# The minimum direct gap of BaTiO3 (I4/m) as a function of biaxial strain in the (001) plane

For BaTiO3 (I4/m), the biaxial strain in the (001) plane is sought at which the minimum direct gap equals 2.509 eV within a tolerance of 0.005 eV. The minimum direct gap is calculated with LDA using Quantum ESPRESSO. The underlying structures are those obtained from an earlier relaxation with r2SCAN. Calculations are available only at -2, -1, 0, +1 and +2 %.

At -2 %, the starting point, the calculation gives 2.605 eV. A value that is too high at the very edge of the range leaves only one direction open. Accordingly, -1 % is tried next, with a result of 2.573 eV. A straight line through the two most recent results suggests the target near +1.0 %. The closest available setting is at +1 %, and there the value is 2.523 eV. A straight line through the last two runs reaches the target at about +1.6 %. The nearest available setting lies at +2 %, where the result is 2.507 eV. The result meets the target of 2.509 eV within the tolerance, so the search stops after four runs.